## Finding a crystal with a chosen Debye temperature among crystals that contain phosphorus

Among 10 crystals that contain phosphorus, one with a Debye temperature of 351.67 K (tolerance 20.00 K) is sought. Each candidate is calculated separately, PET-OMat-S in UPET.

From earlier calculations, the volume per atom of each candidate is known:

| candidate | structure | volume per atom (Å³) |
|---|---|---|
| Si5GeP2N6 | Pm | 13.501 |
| Al3AsPN | P3m1 | 17.956 |
| LiLaPbP2 | Pmmm | 22.245 |
| NbSiP | P4/nmm | 15.338 |
| Al6GaBP8 | P1 | 19.565 |
| CaP2C | R-3m | 27.491 |
| WP2 | P-6m2 | 16.813 |
| Zn2Ge2As3P | C2 | 22.725 |
| Al2Ga4As3P3 | Pm | 22.227 |
| In4AsP3 | Cm | 27.222 |

The choice of candidates follows a trend seen earlier for crystals that contain phosphorus. Those with a larger volume per atom mostly have a lower Debye temperature.

First candidate: Si5GeP2N6, Debye temperature 655.82 K. Too high. Zn2Ge2As3P, whose volume per atom is 22.725 Å³, is larger in volume per atom and gives 334.73 K. That is within the tolerance around the target of 351.67 K, so this crystal is the answer. The search took two runs.